Which of these 10 crystals that contain tellurium has a formation energy of −0.2355 eV/atom, give or take 0.0300 eV/atom? We work through them one by one with r2SCAN runs in GPAW.

We already have the mean atomic mass for all candidates, listed here:

| candidate | structure | mean atomic mass (u) |
|---|---|---|
| Hg3Te2Se | Imm2 | 156.0 |
| Ga2In2Te3Se | Pmm2 | 103.9 |
| Ti6FeTeS | P-6 | 55.9 |
| CdPtTeSe | P4/mmm | 128.5 |
| Ag6AsPTe8 | Pm | 110.9 |
| Zn3Te2Se | Imm2 | 88.4 |
| MgAlInTe2S2 | C2 | 69.3 |
| CrTeO6 | P4/mmm | 34.4 |
| KInTe2 | I4/mcm | 102.3 |
| Hg5Te4Se | I-4 | 159.2 |

In earlier results for crystals that contain tellurium, those with a higher mean atomic mass mostly showed a higher formation energy. So we lean on the mean atomic mass when choosing.

First candidate: Zn3Te2Se, with a formation energy of −0.6527 eV/atom. Below target. Next is Hg3Te2Se, with a higher mean atomic mass (156.0 u). Result: −0.2406 eV/atom. That matches −0.2355 eV/atom within the tolerance, so this is our crystal.